### Which of the crystals that contain aluminium has the minimum direct gap we need

Here is the search for a minimum direct gap of 3.82 eV, within 0.09 eV, among 10 crystals that contain aluminium. The minimum direct gap was calculated for one candidate at a time, with PBE+D3(BJ) in GPAW. From earlier calculations, the mean nearest-neighbour distance of each candidate is as follows:

| candidate | mean nearest-neighbour distance (Å) |
|---|---|
| MgAl2C2 (P-3m1) | 2.09 |
| AlB5N6 (R32) | 1.49 |
| AlBiO3 (cubic perovskite) | 2.04 |
| AlAuCl4 (C2/m) | 2.40 |
| AlBiO3 (R3c) | 1.98 |
| Al3SbAs2 (I-4m2) | 2.50 |
| Al2SbAs (Pmn2_1) | 2.51 |
| AlPTe2S2 (C2) | 2.25 |
| Al2Ga6Te3Se3S2 (Pm) | 2.47 |
| AlGaInP3 (P3m1) | 2.39 |

I chose candidates with one trend in mind: in earlier results for crystals that contain aluminium, those with a larger mean nearest-neighbour distance tend to have a smaller minimum direct gap. I started with AlAuCl4, which came out at 1.85 eV. Being below the target, this pointed towards a smaller mean nearest-neighbour distance, so I took AlBiO3 (R3c) next, with a mean nearest-neighbour distance of 1.98 Å, and got 3.00 eV. Too low, so I moved to a crystal with a smaller mean nearest-neighbour distance, namely AlB5N6 (1.49 Å), which gave 3.77 eV. So this is the crystal in question, and the search ended after three runs.